The question here is which of the 11 crystals that contain gallium comes to a Young's modulus of 136.50 GPa, to within 4.00 GPa. Calculations are done one candidate at a time, with PBEsol in VASP.

The table below lists the mean nearest-neighbour distance of each candidate, taken from earlier calculations.

\begin{tabular}{lrr}
\hline
candidate & structure & mean nearest-neighbour distance (Å) \\
\hline
ScAlGa2S6 & R3 & 2.393 \\
AlGaIn2Sb4 & P-42m & 2.708 \\
NbGaPb2O6 & P4/mmm & 2.109 \\
YGa2InN4 & P-42m & 2.035 \\
Ga5As3P2 & Cm & 2.392 \\
Ga5AsP4 & I-4 & 2.362 \\
Li2AlGaSe4 & I-4 & 2.432 \\
YGa3N4 & P-43m & 2.008 \\
Ga5InAs6 & P31m & 2.463 \\
SrGaSiH & P3m1 & 2.098 \\
NbGaPb2O6 & Amm2 & 2.038 \\
\hline
\end{tabular}

Earlier work on crystals that contain gallium suggests that their mean nearest-neighbour distances and Young's moduli mostly move in opposite directions, a larger mean nearest-neighbour distance going with a lower Young's modulus. That guided the selection here.

Ga5AsP4 is calculated first and gives 127.08 GPa.

Too low. Moving to a smaller mean nearest-neighbour distance, the search takes SrGaSiH, at 2.098 Å, which returns 106.67 GPa.

SrGaSiH did not follow the expected tendency and moved away from the target, so mean nearest-neighbour distance is only a partial guide. Further candidates follow. As the result falls short of the target, the next candidate has a smaller mean nearest-neighbour distance. YGa3N4 (2.008 Å) yields 149.97 GPa.

On a linear estimate the target corresponds to a mean nearest-neighbour distance of about 2.036 Å. Among those left, YGa2InN4 lies closest with 2.035 Å. Its result is 136.41 GPa.

The search ends with this crystal, whose result is within the tolerance.